For NbPb2BiO6 (Pmm2), we search for the pressure at which the volume per atom equals 15.9 Å³ within 0.1 Å³. All runs use rev-vdW-DF2 in VASP. Only 0, 2, 4 and 6 GPa are available as settings for the runs.

A first run at 2 GPa returns 16.4 Å³.

The current result is too high. We use the fact that pressure lowers the volume per atom and choose 4 GPa as the next setting. This run gives 15.9 Å³. With this run the target 15.9 Å³ is met within the tolerance. The search is complete after two runs.